We search 9 crystals that contain tin for one with a maximum zone-centre phonon frequency without LO shift of 240.1 cm⁻¹ to within 20.0 cm⁻¹, running MACE-MPA-0 calculations in MACE one candidate at a time. From earlier calculations we already know the bulk modulus of each candidate:

| candidate | structure | bulk modulus (GPa) |
|---|---|---|
| Si2SnC3 | P3m1 | 171 |
| CuSnO2 | P4/nmm | 58 |
| MgSnN2 | P-6m2 | 125 |
| Ge3Sn | P-6m2 | 60 |
| Zn3CdSn2O8 | Imm2 | 135 |
| Cu4SnAs10 | R3m | 46 |
| NaSrSn2O6 | Cmmm | 105 |
| Mg4GeSnO8 | P3m1 | 103 |
| Si8Ge3Sn | P3m1 | 75 |

Among crystals that contain tin, a higher bulk modulus has mostly gone with a higher maximum zone-centre phonon frequency without LO shift in earlier results, which helps us decide what to try. We start with Mg4GeSnO8, whose maximum zone-centre phonon frequency without LO shift comes out as 708.5 cm⁻¹. We need to come down, so we try a lower bulk modulus: Cu4SnAs10 at 46 GPa, which gives 234.3 cm⁻¹. That meets the target of 240.1 cm⁻¹, and this crystal is the one we were after.